In this exercise we ask at which strain along [111] under uniaxial stress the transverse strain of InTe (rock salt) reaches 0.83 %, within 0.08 %. We answer it with r2SCAN calculations in VASP 6.6.1. The available settings are limited to -2.4, -1.2, +1.2 and +2.4 %.

At +1.2 %, the first calculation gives -0.40 %. The current value is too low, and a crystal that is stretched in one direction usually shrinks across it. Both together point to -2.4 % as the next setting. Running it gives 0.86 %. This is within the tolerance, so the search ends here.